### Screening crystals of space group Cm for a target transverse speed of sound

Using PBEsol in the unnamed code, candidates from 12 crystals of space group Cm are calculated in turn to find a transverse speed of sound of 5.1 km/s, within 0.1 km/s.

From earlier calculations, mean nearest-neighbour distance for each candidate is as follows.

\begin{tabular}{lr}
\hline
candidate & mean nearest-neighbour distance (Å) \\
\hline
Zn3Ga3Sb2AsS3 & 2.4047 \\
AlGaIn4As6 & 2.5137 \\
TaAg2Pt2 & 2.7328 \\
TaNbAl2O8 & 1.8634 \\
AlGaIn2Sb3As & 2.5994 \\
Sc3AlInN5 & 2.1558 \\
AlIn2As2P & 2.4584 \\
Ga3InP4 & 2.3761 \\
Si8SnC3 & 1.9393 \\
Al3Ga5As4P4 & 2.3832 \\
In6SbAs4P & 2.6140 \\
Cs2LiGaH5F & 1.9696 \\
\hline
\end{tabular}

Earlier results for crystals of space group Cm show that those with a larger mean nearest-neighbour distance mostly have a lower transverse speed of sound. This guides the choice.

1. First candidate: In6SbAs4P, with a transverse speed of sound of 2.1 km/s.
2. Since the value is too low, Si8SnC3 is tried next for its smaller mean nearest-neighbour distance of 1.9393 Å. It gives 5.0 km/s.

Close enough to 5.1 km/s, so this crystal is the one looked for.